Goal: find the pressure that brings the volume per atom of Ta5NbN6 (Cm) to 11.56 Å³ within 0.03 Å³, using PBE calculations in VASP 6.6.1. I can run the calculation at 0, 5, 10 and 20 GPa and at no other setting.

At 5 GPa the result is 11.37 Å³.
Status: the value is too low. From physics, pressure lowers the volume per atom. I therefore ran 0 GPa next, which returned 11.55 Å³.
0 GPa meets the target with 11.55 Å³, so the search ends after two runs.